Exercise: at which biaxial strain in the (0001) plane does the band gap of CaMg2Sb2 (P-3m1) reach 0.67 eV, within 0.02 eV? Calculations with PBEsol in VASP 6.6.1 answer this. The search is restricted to -1.5, -0.75, 0, +0.75 and +1.5 %, since no other settings can be run.

We begin at -1.5 % and obtain 0.85 eV.

An end setting was used first and its value is too high. Only one side is left to search, and -0.75 % comes next, with 0.76 eV.

The last two runs, joined by a straight line, meet the target at about 0.00 %. At 0 %, the nearest setting, the result is 0.68 eV.

Close enough to 0.67 eV, within the tolerance. Done.